**Tuning the change in volume per atom of CoCuAg2 (Pmm2) by pressure**

The aim is to find the pressure at which CoCuAg2 (Pmm2) has a change in volume per atom of -3.61 %, to within 0.20 %. The runs use PBEsol in GPAW. We can only run the calculations at 3, 6, 9 and 12 GPa.

At 3 GPa, the first result is -1.93 %.

The value from the first run, made at the extreme setting, is too high. With only one direction left, we take 6 GPa next. The result is -3.66 %. This meets the target of -3.61 % within the tolerance. The search is complete.